Searching crystals of three elements for a target elastic constant C44

This part records a search among 8 crystals of three elements for an elastic constant C44 of 28.8 GPa, within 3.0 GPa. Each candidate was calculated on its own with PET-MAD-S 1.6 in UPET. Each candidate's mean nearest-neighbour distance is known from earlier calculations and is given in the following table.

| candidate | mean nearest-neighbour distance (Å) |
|---|---|
| In5TlBi6 (P-4m2) | 3.12 |
| LiCdAg2 (P4/mmm) | 2.77 |
| Mg5TeSe4 (I-4m2) | 2.61 |
| LiCdAg2 (Heusler) | 2.83 |
| MgRuP2 (R3m) | 2.30 |
| Ta2Nb3N5 (P-6m2) | 2.22 |
| MoSi3C4 (P3m1) | 1.90 |
| AlBAs2 (P-4m2) | 2.23 |

The choice of candidates follows earlier results for crystals of three elements: there, those whose mean nearest-neighbour distance is larger mostly have an elastic constant C44 that is lower. I calculated Ta2Nb3N5 first. The result was 210.6 GPa. That is too high, so I moved to a crystal with a larger mean nearest-neighbour distance: In5TlBi6, at 3.12 Å. It gave 17.2 GPa. To bring the value up, I turned to a crystal with a smaller mean nearest-neighbour distance. That was LiCdAg2 (Heusler), at 2.83 Å, which gave 32.8 GPa. The search ended with no crystal found. From the rule I followed and the values collected so far, I expected the mean nearest-neighbour distance of the wanted crystal to fall between 2.83 Å and 3.12 Å. No candidate left untried has a mean nearest-neighbour distance in that interval. Of the crystals I did compute, LiCdAg2 (Heusler) came closest, with 32.8 GPa.